Calculations with r2SCAN in VASP 6.6.1 are used to find a biaxial strain in the (0001) plane for Si6SnC7 (R3m). At that setting, the in-plane stress should equal -5.15 GPa within 1.00 GPa. Calculations are available only at the following settings: -2, -1, +1 and +2 %.

The first run, at +2 %, gives 10.08 GPa. The current value is too high. We recall that more stretching needs more tensile stress. This points to +1 % as the next setting, and the calculation gives 5.26 GPa. The last two runs define a straight line. It meets the target at roughly -1.2 %. The closest setting available is -1 %, with a result of -5.75 GPa. This is within the tolerance. No further run is needed.